Looking for the biaxial strain in the plane normal to [001] that gives HgSe (zinc blende) a shortest interatomic distance of 2.678 Å (within 0.001 Å). Using r2SCAN in the unnamed code. The available settings are -2.08, -0.98, 0, +1.85 and +2.62 %. Nothing in between can be run.

Started at -2.08 %. Result: 2.669 Å. 0 % is next, because stretching a crystal usually moves its atoms apart and the value so far is too low. It gives 2.678 Å. The result is within the tolerance. The search is finished after two runs.